**Search over biaxial strain in the (0001) plane for a target density in Si3Sn2C (P3m1)**

At which biaxial strain in the (0001) plane does the density of Si3Sn2C (P3m1) come to 4.122 g/cm³, to within 0.020 g/cm³? Calculations with SCAN in VASP are used to answer this. Calculations are available only at the following settings: 0, +1.5, +3 and +4.5 %.

A first calculation at 0 % returns 4.415 g/cm³. So far the result is too high. It is known that stretching a crystal usually lowers its density. The search therefore moves to +1.5 %, which yields 4.310 g/cm³. Linear estimation from the two latest results suggests a setting of about +4.2 %. The nearest one available, +4.5 %, returns 4.110 g/cm³. This is close enough to the target of 4.122 g/cm³ to satisfy the tolerance. The search therefore ends, having required three runs.